**Which of the crystals that contain zirconium has the wanted formation energy**

The formation energy of 9 crystals that contain zirconium is not yet known. One with -0.31 eV/atom, within 0.04 eV/atom, is wanted. They are calculated one at a time with PBEsol in GPAW. The volume per atom of each candidate is known from earlier calculations. The table lists it.

```
candidate          volume per atom (Å³)
Zr2WMoTe16 (I422)                 28.55
ZrW5N6 (C2/m)                     10.69
ZrHfAl6 (I4mm)                    16.96
Zr2Ta2VN5 (P-6m2)                 10.73
ZrNbC2 (R-3m)                     11.75
ZrTiPd2Si4 (Pm)                   15.44
ZrTa2N3 (P-3m1)                   10.85
ZrTaSi2Ge2 (C2)                   15.91
Zr3VC4 (Cmmm)                     11.69
```

For crystals that contain zirconium, earlier results link volume per atom and formation energy. A larger volume per atom usually comes with a higher formation energy. The next candidate is chosen on this basis.

The search starts with ZrTiPd2Si4, whose formation energy is -0.59 eV/atom. This is below the target. A candidate with a larger volume per atom is needed, and ZrHfAl6 (16.96 Å³) is chosen. It gives -0.46 eV/atom. The result lies below the target. Next is Zr2WMoTe16, with a larger volume per atom of 28.55 Å³. It gives -0.34 eV/atom. This crystal matches the target. The search ends after three runs.